## Mean nearest-neighbour distance of SiC (wurtzite) as a function of biaxial strain in the (0001) plane

At which biaxial strain in the (0001) plane does the mean nearest-neighbour distance of SiC (wurtzite) reach 1.874 Å, within 0.001 Å? Calculations with MACE-MPA-0+D3(BJ) in MACE 0.3.16 are used to find out. The available settings are limited to -1, -0.5, 0, +0.5 and +1 %.

At 0 %, the first result is 1.888 Å.

-1 % comes next, because the value is too high and stretching a crystal usually moves its atoms apart. This run gives 1.874 Å.

That is within tolerance of the target, so the search stops here after two runs.